### The volume per atom of BaSe (rock salt) as a function of biaxial strain in the (001) plane

We want to find the biaxial strain in the (001) plane at which the volume per atom of BaSe (rock salt) comes to 35.262 Å³, to within 0.060 Å³, and use PBEsol calculations in Quantum ESPRESSO for this purpose. We cannot choose the setting freely, because runs are possible only at -1, -0.5, 0, +0.5 and +1 %.

The first run, at -0.5 %, gives 34.956 Å³. As stretching a crystal usually gives it more volume, and the present value is too low, the search moves towards +0.5 %. With this setting we obtain 35.558 Å³. The linear estimate from the last two runs is about +0.01 %. The nearest available setting is 0 %, and there the value is 35.256 Å³. This result is close enough to the target of 35.262 Å³, and the search stops after three runs.